### Finding the strain along [010] under uniaxial stress that gives BaSnS2 (P2_1/c) a chosen volume per atom

For BaSnS2 (P2_1/c), which strain along [010] under uniaxial stress gives a volume per atom of 28.423 Å³? Within 0.030 Å³ is close enough. Calculations with PBEsol in VASP will tell. Bear in mind that the runs are limited to -1, 0, +1 and +2 %.

Run one, at −1 %, returns 27.809 Å³. So far the value is too low. Since stretching a crystal usually gives it more volume, the search moves to +1 %. The result is 28.215 Å³.

A straight line through the last two runs reaches the target at about +2.0 %. The nearest setting available is +2 %. It gives 28.421 Å³. The result falls within the tolerance. No further runs are needed.